## Finding a suitable mean nearest-neighbour distance among crystals that contain oxygen

The aim is to find, among 12 crystals that contain oxygen, a crystal with a mean nearest-neighbour distance of 2.0015 Å, allowing 0.0100 Å. Calculations with r2SCAN in VASP 6.6.1 are done for one candidate after another.

The following table gives the mean atomic mass, already available for all candidates.

| candidate | mean atomic mass (u) |
|---|---|
| NbAlSi2O8 (I-4m2) | 25.34 |
| Mg2Bi2O7 (C2/m) | 52.60 |
| Mg2HgO3 (I4/mmm) | 49.53 |
| LaYAl2O6 (Imm2) | 37.78 |
| VGaO3 (R3c) | 33.73 |
| GeO2 (rutile) | 34.88 |
| Li3PO4 (I-42m) | 14.47 |
| LaAl2Bi5O12 (Cm) | 71.49 |
| ScNiO3 (R-3c) | 30.33 |
| NbO2 (I4_1/amd) | 41.63 |
| SiO2 (Cmcm) | 20.03 |
| Y2AlCu3O6 (C2/m) | 40.95 |

Among crystals that contain oxygen, a higher mean atomic mass has mostly gone together with a larger mean nearest-neighbour distance in earlier results, and the search makes use of this.

We begin with NbAlSi2O8, for which the calculation gives 1.6776 Å.

As the value is too low, the next candidate should have a higher mean atomic mass. For Mg2Bi2O7, with 52.60 u, the calculation gives 2.0144 Å.

The last two results, joined by a straight line, point to a mean atomic mass of about 51.56 u. We take Mg2HgO3, whose mean atomic mass of 49.53 u is closest, and obtain 2.1072 Å.

For Mg2HgO3, the value moved the wrong way despite its mean atomic mass, which shows that other factors play a part. The search goes on. Since the value is too high, we move to a crystal with a lower mean atomic mass, namely LaYAl2O6 at 37.78 u. Its result is 1.9829 Å.

A linear estimate from the last two results suggests a mean atomic mass near 39.54 u. The closest remaining candidate is Y2AlCu3O6, with 40.95 u, which yields 1.9121 Å.

Contrary to the expected tendency, Y2AlCu3O6 lies further from the target. The mean atomic mass alone does not decide the outcome, and we continue. Being below the target, this result leads us to NbO2, which has a higher mean atomic mass of 41.63 u. The calculation returns 2.0069 Å.

Since this result falls within the tolerance, this is the crystal that was sought, found after six runs.